Calculations in Quantum ESPRESSO with LDA are used here. They should find the strain along [1-100] under uniaxial stress at which SiGe (P3m1) reaches a minimum direct gap of 0.355 eV, within 0.006 eV. We may pick from -0.5, 0, +0.5 and +1 %. No other setting can be run.

At 0 %, the first run gives 0.416 eV. Too high, then. With one run, the direction is not yet clear. We try +1 % next and get 0.294 eV.

A straight line through the last two runs reaches the target near +0.50 %. The closest available setting is +0.5 %. It gives 0.358 eV. That is close enough to 0.355 eV. The search stops after three runs.